Using PET-OMAD-S in UPET, we calculate the linear thermal expansion coefficient at 300 K of 10 crystals that contain zirconium one by one until one reaches 9 ×10⁻⁶/K within 1 ×10⁻⁶/K.

From earlier calculations, the shear modulus of each candidate is known:

| candidate | structure | shear modulus (GPa) |
|---|---|---|
| YZr3B8 | P6/mmm | 193.9 |
| Zr2HfCN2 | I4/mmm | 147.4 |
| ZrOs | CsCl type | 93.6 |
| ZrInAu2 | Heusler | 25.0 |
| Zr3Hg | Pm-3n | 54.4 |
| ZrTiNi2Sn2 | P-4m2 | 69.3 |
| ZrHfGe2O8 | I-4 | 92.0 |
| ZrHf2C3 | Immm | 151.7 |
| ZrCoAs | half-Heusler | 79.9 |
| Zr3TaC4 | Pm-3m | 159.4 |

The choice follows a trend in earlier results for crystals that contain zirconium: a higher shear modulus usually comes with a smaller linear thermal expansion coefficient at 300 K. For ZrCoAs, the first candidate, we obtain a linear thermal expansion coefficient at 300 K of 7 ×10⁻⁶/K. The value falls short, so we move to Zr3Hg, with a lower shear modulus of 54.4 GPa. It returns 10 ×10⁻⁶/K. The search therefore ends with this crystal after two runs.